Searching films with (100) faces that contain nitrogen for a given band gap

We seek, among 11 films with (100) faces that contain nitrogen, a crystal whose band gap is 2.6 eV, to within 0.1 eV. Candidates are calculated one after another with PBEsol in Quantum ESPRESSO.

The following table gives the mean nearest-neighbour distance of the candidates. The values come from earlier calculations.

```
candidate	crystal structure	film	mean nearest-neighbour distance (Å)
Sc3InN4(100)	I4/mmm	9.0 Å	2.188
Sc2AlIn2N5(100)	C2/m	4.6 Å	2.073
YScInN3(100)	C2/m	4.9 Å	2.248
Zr2Ti2NbN5(100)	C2/m	4.5 Å	2.010
Ga2InN3(100)	Cmc2_1	14.9 Å	1.951
NaN3(100)	C2/m	14.8 Å	1.503
Ta3WN4(100)	Imm2	7.3 Å	2.117
Ga2PN(100)	Pmn2_1	3.5 Å	1.949
HfTiN(100)	Cmmm	13.9 Å	2.109
Al4N3F3(100)	C2	16.2 Å	1.861
LiSiNO(100)	Pca2_1	13.0 Å	1.701
```

Among films with (100) faces that contain nitrogen, a larger mean nearest-neighbour distance has in earlier results mostly gone together with a smaller band gap. The search draws on this tendency.

1. For LiSiNO(100), the first candidate, the calculation yields 3.6 eV.
2. The result exceeds the target. We therefore turn to Ga2PN(100), whose mean nearest-neighbour distance of 1.949 Å is larger. Its value is 2.6 eV.

This value is close enough to the target of 2.6 eV. The search among the crystals ends here.